# Solution: a crystal among films with (11-20) faces with a set ionisation energy

Among 12 films with (11-20) faces, we look for one with an ionisation energy within 0.06 eV of 4.36 eV. Calculations with PBE+D3 in VASP are run for one candidate at a time. The structures used here come from an earlier relaxation with PBE.

For each candidate the band gap is already known from earlier calculations:

```
candidate        crystal structure    film  band gap (eV)
Si2GeC(11-20)                  R3m   3.6 Å           0.88
Al2BiAs(11-20)                P3m1  12.8 Å           0.63
GaInSbAs(11-20)               P3m1   6.6 Å           0.47
MgGeN2(11-20)                 P3m1   8.1 Å           0.71
Ga2O3(11-20)                   R-3   5.1 Å           2.10
ZnSiN2(11-20)                  R3m   9.3 Å           1.13
LaAgO2(11-20)                 R-3m   3.8 Å           2.76
MgCdTe2(11-20)                 R3m  11.6 Å           1.72
Al3As2P(11-20)                P3m1   4.0 Å           2.04
AlGa2As3(11-20)               P3m1  10.2 Å           0.83
InAlN2(11-20)                 P3m1  10.0 Å           0.98
MgCdSe2(11-20)                P3m1   4.3 Å           2.59
```

In films with (11-20) faces, as earlier results show, the ionisation energy is mostly higher where the band gap is larger. This points to which candidate to take.

1. For the first candidate, Ga2O3(11-20), the calculation gives 7.18 eV.
2. The result is above the target. We therefore turn to a crystal with a smaller band gap, namely Al2BiAs(11-20) (0.63 eV), and obtain 4.39 eV.

Since this result lies within the tolerance, this crystal is the one sought.